This section shows how the share of Se replaced by S needed for a mean nearest-neighbour distance of 2.63 Å in CdSe (wurtzite) can be found by calculation. We accept a deviation of 0.01 Å and use PBEsol in ABINIT. In the present case, a calculation can be run at 0, 25, 50, 75 and 100 % only.

We begin at 50 % and obtain 2.55 Å. The value is below the target, but one run alone does not show which way to move. A second run at 0 % yields 2.63 Å. Since this value is close enough to the target of 2.63 Å, the search is complete. It took two runs.